The goal here is to find the share of Ir replaced by Rh at which Co3Ir (P-6m2) has a lattice parameter a of 2.610 Å, within 0.001 Å. We answer this with PBE, using VASP 6.6.1. The set of allowed settings is limited to 0, 33.3, 66.7 and 100 %.

At 0 %, the first run gives a value of 2.614 Å. The first run was made at an extreme setting, and the result was above the target. This leaves settings on one side only. We therefore try 33.3 % next and obtain 2.607 Å. No available setting meets the tolerance. The neighbouring settings 0 % and 33.3 % give results on either side of 2.610 Å, and of these 33.3 % comes closest with 2.607 Å. Interpolating linearly between them, the target would be reached at about 19 %.